Calculations in VASP with PBEsol are used here. They should find the biaxial strain in the (001) plane at which SiGeSn2O8 (Pm) reaches an in-plane stress of -2.356 GPa, within 0.500 GPa. The choice of settings is fixed. Calculations can be done at -1.5, -0.75, +0.75 and +1.5 %, and at no other values.

We start at -1.5 %. The result is -4.526 GPa. Our value is too low. Because more stretching needs more tensile stress, the search moves toward +0.75 %. That run gives 2.266 GPa. The linear estimate from the last two runs is -0.78 %. Nearest to that is -0.75 %, which gives -2.247 GPa. This is within the tolerance. The search ends.